### Search over biaxial strain in the (001) plane for a given strain normal to the plane of Ta2O5 (Cmmm)

For Ta2O5 (Cmmm), the strain normal to the plane depends on the biaxial strain in the (001) plane. Runs with LDA in VASP find the biaxial strain in the (001) plane that gives 0.10 %, within 0.02 %. Runs are possible only at -1.6, -0.8, +0.8 and +1.6 %.

The first run, at +1.6 %, gives -0.18 %. Result so far: too low. From physics, a crystal that is stretched in a plane usually gets thinner across it. The search therefore continues with -0.8 %, which gives 0.09 %. This is close enough. The search stops.